We have 14 crystals that contain aluminium and want the one whose density is 5.031 g/cm³, give or take 0.090 g/cm³. Each candidate is calculated separately with PET-OMat-S in UPET 0.3.1.

The mean atomic mass is already known for every candidate, as listed below.

```
candidate             mean atomic mass (u)
Al5Mo (R-3c)                          38.5
TiAlCoMo (Pmmm)                       57.4
AlGa2In5Te8 (C2)                     110.1
ZrHfAl3C4 (P-6m2)                     44.3
YAlN2 (C2)                            36.0
AlCo4CuSe8 (F-43m)                    68.4
Al2Cu (antifluorite)                  39.2
AlFe2O4 (spinel)                      29.0
Y4Sc3AlN8 (P2/m)                      39.3
KBaAl2Au2 (Cm)                       104.1
Ti4AlGeC2 (P-6m2)                     39.4
AlInAg2Se4 (Pm)                       84.2
AlGa4As2P3 (R3m)                      54.9
Li2AlPd (F-43m)                       36.8
```

For crystals that contain aluminium, previous results suggest that the mean atomic mass and the density tend to rise together. So a candidate with a higher mean atomic mass is likely to have a higher density as well.

Starting with AlGa4As2P3, the result is 4.148 g/cm³.

Too low. A higher mean atomic mass should help, so AlInAg2Se4 is next, with a mean atomic mass of 84.2 u, and it gives 5.071 g/cm³.

So this crystal is the one, found after two runs.